Calculations with PBEsol in VASP 6.6.1 are run on one candidate at a time to find which of 13 crystals that contain tantalum has a formation energy of -2.838 eV/atom, within 0.090 eV/atom.

The following table lists the candidates together with their mean atomic masses, which were available beforehand.

| candidate | structure | mean atomic mass (u) |
|---|---|---|
| Ta2Nb4C3 | Cm | 86 |
| TaNb7P8 | Fmm2 | 67 |
| LiTaAlP3 | Ama2 | 51 |
| Ta2V3Si | P6_3/mmc | 90 |
| TaRhRu2 | P4/mmm | 122 |
| LiTa2AgTe6 | C2/m | 124 |
| Ta2Nb3N5 | C2/m | 71 |
| MgTaNbO6 | P-42_1m | 44 |
| LaTaGe2O8 | I-4m2 | 49 |
| TaNb7N8 | Fmm2 | 59 |
| TaVO4 | P-4m2 | 49 |
| TaNbB2 | R-3m | 74 |
| TiTa2AlCo8 | P3m1 | 76 |

Earlier results for crystals that contain tantalum show that those with a higher mean atomic mass mostly have a higher formation energy, and this guided the choice of candidates. The search begins with TiTa2AlCo8, and the calculation gives -0.304 eV/atom. The result is too high. A crystal with a lower mean atomic mass is chosen next, namely MgTaNbO6, with 44 u, and the calculation gives -2.890 eV/atom. With this the search ended, since this crystal meets the target of -2.838 eV/atom, after two runs in total.